## Picking a crystal by minimum direct gap among crystals that contain bromine

The goal is to find, among 10 crystals that contain bromine, a crystal whose minimum direct gap is 1.40 eV to within 0.20 eV. The minimum direct gap was computed with PBEsol in Quantum ESPRESSO 7.5, candidate by candidate. Earlier calculations give the following formation energy for the candidates:

```
candidate    structure  formation energy (eV/atom)
NaBr         rock salt                       -1.68
KBrF4           I4/mcm                       -1.74
CdBr2         fluorite                       -0.72
RbAuBr4         P2_1/c                       -0.89
K5BrCl4           R-3m                       -1.98
Li4BrCl3          C2/m                       -1.83
In3IBr2          P-6m2                       -0.63
SrLi4Se2Br2     P4/mmm                       -1.49
Li5BrCl4          Immm                       -1.84
RbBr         rock salt                       -1.87
```

Among crystals that contain bromine, the earlier data show formation energy and minimum direct gap mostly moving in opposite directions: a higher formation energy usually means a smaller minimum direct gap. The choice of candidates follows that.

The first candidate is SrLi4Se2Br2, and its minimum direct gap comes out at 2.57 eV.

That's too high, so next is a crystal with a higher formation energy: RbAuBr4, at -0.89 eV/atom. It gives 1.53 eV.

This one meets the target of 1.40 eV, so the search ends here after two runs.